The aim was to find which of 14 sheets that contain bismuth had an ionisation energy of 5.08 eV, within 0.06 eV. The ionisation energy was calculated for one candidate at a time with r2SCAN+rVV10 in VASP. For each candidate, the mean nearest-neighbour distance from earlier calculations is given here.

```json
[
  {"candidate": "BiSbTeSe2", "form": "2 layers", "mean nearest-neighbour distance (Å)": 2.9023},
  {"candidate": "Bi2S3", "form": "single layer", "mean nearest-neighbour distance (Å)": 2.7746},
  {"candidate": "AgBiP2Se6", "form": "2 layers", "mean nearest-neighbour distance (Å)": 2.3270},
  {"candidate": "GeBiSbTe4", "form": "single layer", "mean nearest-neighbour distance (Å)": 2.9830},
  {"candidate": "PbBi2Te4", "form": "single layer", "mean nearest-neighbour distance (Å)": 3.1304},
  {"candidate": "Bi2BrClO2", "form": "single layer", "mean nearest-neighbour distance (Å)": 2.5842},
  {"candidate": "Ge2Bi2Se5", "form": "single layer", "mean nearest-neighbour distance (Å)": 2.8245},
  {"candidate": "Bi2Se2S", "form": "2 layers", "mean nearest-neighbour distance (Å)": 2.8715},
  {"candidate": "SnBiSbTe4", "form": "2 layers", "mean nearest-neighbour distance (Å)": 3.0550},
  {"candidate": "GeBi2Te4", "form": "2 layers", "mean nearest-neighbour distance (Å)": 3.0268},
  {"candidate": "BiSbTe2Se", "form": "single layer", "mean nearest-neighbour distance (Å)": 3.0125},
  {"candidate": "Bi2Te3", "form": "single layer", "mean nearest-neighbour distance (Å)": 3.0968},
  {"candidate": "Bi2Sb2Te4SeS", "form": "single layer", "mean nearest-neighbour distance (Å)": 2.9625},
  {"candidate": "BiSbTe2S", "form": "single layer", "mean nearest-neighbour distance (Å)": 2.9718}
]
```

The choice of the next candidate was guided by earlier results for sheets that contain bismuth: in these, a larger mean nearest-neighbour distance was mostly found together with a lower ionisation energy.

The search started from SnBiSbTe4, which gave 4.92 eV. This was too low, so a crystal with a smaller mean nearest-neighbour distance came next: BiSbTe2Se, with a mean nearest-neighbour distance of 3.0125 Å. It gave 5.32 eV. Being too high, this pointed to a crystal with a larger mean nearest-neighbour distance. The choice was GeBi2Te4, with 3.0268 Å, and it gave 5.14 eV. With this, the crystal matching 5.08 eV had been found, after three runs.